**Search over strain along [001] under uniaxial stress for a chosen volume per atom of In4BiSb3 (P-43m)**

At what strain along [001] under uniaxial stress does the volume per atom of In4BiSb3 (P-43m) come to 35.52 Å³ within 0.01 Å³? I determined this with PBEsol calculations in the unnamed plane-wave code. The available runs cover 0, +0.8, +1.6 and +2.4 % and nothing in between.

The first run, at 0 %, gives 35.45 Å³.

At this point the value was too low, and it is known that stretching a crystal usually gives it more volume. Following that, I tried +0.8 %, which gave 35.52 Å³. That is within the tolerance, so I ended the search here after two runs.